Searching among crystals of space group Ia-3 for a given density

The question addressed here is which of 8 crystals of space group Ia-3 has a density of 6.58 g/cm³, within 0.20 g/cm³. The density is calculated with PBE in VASP for one candidate at a time. For all candidates the mean atomic mass is known in advance, as the following table shows.

```
candidate  mean atomic mass (u)
P                         30.97
In2O3                     55.53
Ta2N3                     80.78
Ir                       192.22
Ru                       101.07
Bi                       208.98
Cu                        63.55
Ge                        72.63
```

Among crystals of space group Ia-3, a higher mean atomic mass has mostly gone together with a higher density in earlier results, which provides a guide for the search.

The first candidate is P, and its density is calculated to be 2.77 g/cm³.

This falls short of the target, and the search therefore turns to a crystal with a higher mean atomic mass, namely Ta2N3 (80.78 u). Its result is 11.37 g/cm³.

A linear estimate based on the last two results suggests a mean atomic mass of about 53.04 u. Of the remaining crystals, In2O3 (55.53 u) lies nearest to this, and its result is 6.76 g/cm³.

This crystal is therefore the one that was sought, and the search ends here.